Search over pressure for a target lattice parameter c of CoSe (NiAs type)

At which pressure does the lattice parameter c of CoSe (NiAs type) reach 5.1516 Å, within 0.0050 Å? Calculations with PET-OMat-S in UPET 0.3.1 answer this. Runs are possible only at 0, 2, 4 and 8 GPa.

The first run is at 0 GPa and gives 5.1940 Å.

So far the value is too high. It is known that pressure usually shortens the lattice parameters. This points to 2 GPa as the next setting. The result is 5.1739 Å.

Joined by a straight line, the last two runs reach the target at about 4.2 GPa. So the next run is at 4 GPa, the nearest setting available. It gives 5.1500 Å.

This is within the tolerance of the target. The search ends with three runs in total.